### Screening crystals of four elements by effective hole mass

Using RPBE in VASP, we calculate the effective hole mass of 14 crystals of four elements one at a time until one reaches 0.5 mₑ, within 0.1 mₑ. The calculations start from crystal structures that PBEsol has already relaxed.

Previous calculations supply the band gap for all candidates, which the table shows.

```
candidate   structure  band gap (eV)
Mg2SiGeO6          Cc          3.778
Y6ScGaN8         C2/m          0.379
NaTiCuN2        P-4m2          1.172
BaSrAs4O12       P2/m          3.518
CsRbPb2I6      P4/mmm          1.340
ZnCdSn2O6          R3          1.444
CsAlSiO4         Pnc2          4.076
Al6Sb3AsP2       Pmm2          0.935
Tl3AsSe2S          Cm          0.446
Ba3CaNb2O9   P6_3/mmc          3.284
BaSrNb4O12       P2/m          3.668
ZnCdSnO4       Pmc2_1          0.933
YSc2In2N5        R-3m          1.381
KTiCuN2         P-4m2          1.156
```

Earlier results on crystals of four elements point to a trend: where the band gap is larger, the effective hole mass is mostly larger. This trend guides the choice.

First we calculate Ba3CaNb2O9, which gives an effective hole mass of 2.7 mₑ. Too high. A smaller band gap should help, so we try NaTiCuN2 (1.172 eV) and get 1.6 mₑ. The value is too high. Next comes Y6ScGaN8, whose band gap of 0.379 eV is smaller, and it gives 0.4 mₑ. This crystal meets the requirement, and we end the search.